Which of the crystals of 5 elements has the effective electron mass we want?

There are 14 crystals of 5 elements to choose from, and the target is an effective electron mass of 0.468 mₑ, within 0.020 mₑ. Each candidate gets its own PBE calculation in the unnamed plane-wave code.

The table below lists the band gap of each candidate, taken from earlier calculations.

```
candidate       structure  band gap (eV)
MgZnCd2S2O2          Amm2            1.1
CsRbP2H4O8             Pm            5.0
Mg2ZnCd3Se5S         P3m1            0.9
BaSrHfSnO6          F-43m            3.8
ScInSiGeO7             P1            3.2
Y2Sc2AlIn3N8           P2            1.1
Mg3ZnCd2Hg2Se8         Cm            0.8
Sc2Al4GaInO12         P-1            2.2
NaLiH4Cl2O2          Cmcm            5.1
K2NaAlAsP            Ima2            1.2
PbP2H5CI3            Amm2            0.7
YScSiGeO7              P1            4.5
Mg2Zn2Si4P3N5          P1            1.8
BaSrHfSnO6           Pmmm            3.2
```

Earlier results for crystals of 5 elements show that those with a larger band gap mostly have a larger effective electron mass as well, which helps guide the choice.

A calculation for K2NaAlAsP opens the search and yields 0.178 mₑ.

To bring the value up, a crystal with a larger band gap is chosen: BaSrHfSnO6 (F-43m), at 3.8 eV. It gives 0.345 mₑ.

Since the value is below the target, NaLiH4Cl2O2 follows, its band gap of 5.1 eV being larger. It returns 0.468 mₑ.

This crystal fits, and the search ends here.